Using LDA in FLEUR, calculate the minimum direct gap of 8 crystals of space group Fd-3m one by one until one comes to 0.42 eV within 0.10 eV. Geometries: taken from a prior relaxation with r2SCAN.

Before starting, the mean atomic mass of each crystal is available, as follows.

```
candidate  mean atomic mass (u)
SnS2                         61
SnO2                         50
Lu2Si2O7                     47
La2Ti2O7                     44
Si3N4                        20
Sn3N4                        59
Sc2Ti2O7                     27
HfS2                         81
```

Earlier results for crystals of space group Fd-3m show that those with a higher mean atomic mass mostly have a smaller minimum direct gap. Used this to choose the next candidate.

Began with SnO2 and got 1.88 eV. The value is too high, so the next pick has a higher mean atomic mass. Sn3N4, with 59 u, gives 0.47 eV. This crystal meets the target of 0.42 eV. Search ended after two runs.